Using PET-MAD-S 1.6 in UPET, we searched for the share of Ga replaced by Al at which the lattice parameter c of GaAs (wurtzite) equalled 6.5979 Å within 0.0004 Å. The available settings were 0, 16.7, 50, 83.3 and 100 %, and no calculations were made between or beyond them.

A first run was made at 0 %. It gave 6.6066 Å. With the first run at the end of the available range and its result too high, every remaining candidate lay on one side. We took 50 % next and obtained 6.6033 Å. Moving the right way but not far enough, we took a further step to 100 %. It gave 6.5967 Å. From the last two runs, a linear estimate put the target at about 91 %. The nearest setting we could use was 83.3 %. It gave 6.5988 Å. The runs for 83.3 % and 100 %, neighbours among the available settings, lay on either side of 6.5979 Å. Both were outside the tolerance, so no setting was found. The nearer result was 6.5988 Å for 83.3 %. Along a straight line between the two results, the target would have been reached at about 90 %.

For reference, the runs were tabulated as follows, in the sequence in which they were performed.

```
share replaced (%),c (Å)
0,6.6066
50,6.6033
100,6.5967
83.3,6.5988
```